The question was at which biaxial strain in its plane the minimum direct gap of Hg6TeSe2S3 (single layer) would come to 0.416 eV, with a tolerance of 0.007 eV. Calculations with PBEsol in VASP were used to answer it. Runs could be carried out only at 0, +0.8, +1.6 and +2.4 %.

The search began with a run at +0.8 % and a result of 0.331 eV. This came out too low, but one run alone did not show the direction, so a second run followed at +2.4 %, giving 0.418 eV. With this result inside the tolerance, the search was complete after two runs. Interpolation between the runs placed the exact value of 0.416 eV at about +2.363 %.